We search 12 films that contain nitrogen for an ionisation energy of 3.4 eV, allowing 0.1 eV. One candidate at a time is calculated with PBE in Quantum ESPRESSO.

From earlier calculations, the candidates have the following mean nearest-neighbour distances:

| candidate | crystal structure | film | mean nearest-neighbour distance (Å) |
|---|---|---|---|
| Ga3AsPN(11-20) | P3m1 | 5.6 Å | 2.17 |
| Sc2Al5N7(11-20) | – | 11 Å, Sc at the surface | 1.92 |
| Al2GaInN4(11-20) | P3m1 | 6.5 Å | 1.88 |
| CdSiSbN(11-20) | P3m1 | 5.9 Å | 2.03 |
| Y2ScInN4(010) | Cm | 8.4 Å | 2.20 |
| Sc2InN3(10-10) | P-3m1 | 11.3 Å | 2.14 |
| Al5Ga2N7(11-20) | – | 11 Å, Ga at the surface | 1.88 |
| ScN(11-20) | P6_3/mmc | 9.2 Å | 2.09 |
| Sr2NF(11-20) | R-3m | 5.7 Å | 2.47 |
| Sc2AlN3(001) | I4/mmm | 13.1 Å | 2.07 |
| ScIn2N3(100) | Cmc2_1 | 10.7 Å | 2.10 |
| ScInN2(10-10) | R-3m | 3.8 Å | 2.13 |

Earlier results hold a useful trend for films that contain nitrogen. Their ionisation energies mostly fall as their mean nearest-neighbour distances rise, so a larger mean nearest-neighbour distance points to a lower ionisation energy, and this guides the choice.

For the first candidate, Sr2NF(11-20), the result is 2.5 eV.

Below the target: the next choice is Ga3AsPN(11-20), with a smaller mean nearest-neighbour distance of 2.17 Å, giving 5.2 eV.

Above the target: the next choice is Y2ScInN4(010), with a larger mean nearest-neighbour distance of 2.20 Å, giving 3.4 eV.

Its value matches the target of 3.4 eV within the tolerance, so this is the crystal we were looking for.